Calculations with PBE in CP2K 2026.2 are used to find which of 16 crystals that contain aluminium has a band gap of 3.0 eV. Candidates are taken one by one, and a deviation of up to 0.1 eV is accepted. The structures come from an earlier relaxation with PBEsol. For each candidate, the mean atomic mass is already available:

```
candidate,structure,mean atomic mass (u)
Sc2AlGa3N6,P31m,34
Na2Al3AgO6,C2/c,28
Al3Ni2Cu,P4mm,44
GaAlP2,Pmm2,40
Sc4AlGaN6,P4/mmm,30
AlGaIn2N4,P3m1,48
Sc8AlInN10,P4/m,32
Al4CuRh,I422,46
MgHf2ZnAl8N12,Cm,35
Al3CdPd2,Fmm2,68
Al4InAs3P2,R3m,51
AlGa7N8,P3m1,39
Hf3Nb3Al6C10,P-3m1,50
Nb5Al2C3,R-3m,55
Sc3AlO6,R3,26
TiTa2NbAl8,Imm2,60
```

In crystals that contain aluminium, as earlier results show, the band gap mostly falls as the mean atomic mass rises: a higher mean atomic mass goes with a smaller band gap. This guides the search.

The search starts with Al3Ni2Cu, which gives 0.0 eV. That is too low, so the next candidate has a lower mean atomic mass: Sc3AlO6, with 26 u. It gives 4.4 eV. A linear estimate through the last two points gives a mean atomic mass of about 32 u. The nearest candidate still untried is Sc8AlInN10, at 32 u, and it gives 0.6 eV. A straight line through the last two results reaches the target at a mean atomic mass near 28 u. Next is Na2Al3AgO6, closest at 28 u, which gives 2.1 eV. No match was found. Judging by the results so far and the rule behind the search, the mean atomic mass of the wanted crystal should lie between 26 u and 28 u. No candidate left to try has a mean atomic mass in that interval. The closest was Na2Al3AgO6, at 2.1 eV.